Which of the crystals that contain ruthenium meets a density of states near the Fermi level target

Of 13 crystals that contain ruthenium, which reaches a density of states near the Fermi level of 1.017 states/eV per atom (tolerance 0.050 states/eV per atom)? Each candidate is calculated in turn with PBE in SIESTA. Before these calculations, each structure was relaxed with PBEsol. Known in advance for all candidates: the mean atomic mass.

```json
[
  {"candidate": "NaRu3Si2 (P6/mmm)", "mean atomic mass (u)": 63.73},
  {"candidate": "Ni3Ru (Pmmn)", "mean atomic mass (u)": 69.29},
  {"candidate": "YRu2Si2 (I4/mmm)", "mean atomic mass (u)": 69.44},
  {"candidate": "Ti3Ta2CuRu4 (P4mm)", "mean atomic mass (u)": 97.33},
  {"candidate": "La2AlRuO6 (P4/mmm)", "mean atomic mass (u)": 50.19},
  {"candidate": "NiRuSi4 (R-3m)", "mean atomic mass (u)": 45.35},
  {"candidate": "PtRu3 (P-6m2)", "mean atomic mass (u)": 124.57},
  {"candidate": "Ni3Pt2RuSi3 (Amm2)", "mean atomic mass (u)": 83.51},
  {"candidate": "IrRu4W (Amm2)", "mean atomic mass (u)": 130.06},
  {"candidate": "La2AlRuO6 (I4/m)", "mean atomic mass (u)": 50.19},
  {"candidate": "Sr2TiRuO6 (P4/mmm)", "mean atomic mass (u)": 42.02},
  {"candidate": "PtRu2 (P6_3/mmc)", "mean atomic mass (u)": 132.41},
  {"candidate": "IrRu (Cmmm)", "mean atomic mass (u)": 146.64}
]
```

For crystals that contain ruthenium, mean atomic mass and density of states near the Fermi level have mostly risen together in earlier results: a higher mean atomic mass, a higher density of states near the Fermi level. Candidates are picked accordingly. First run on PtRu2: 1.147 states/eV per atom. A lower mean atomic mass should lower the result. Candidate PtRu3 (124.57 u) gives 1.047 states/eV per atom. The target was 1.017 states/eV per atom, and this crystal meets it. Search stopped after two runs.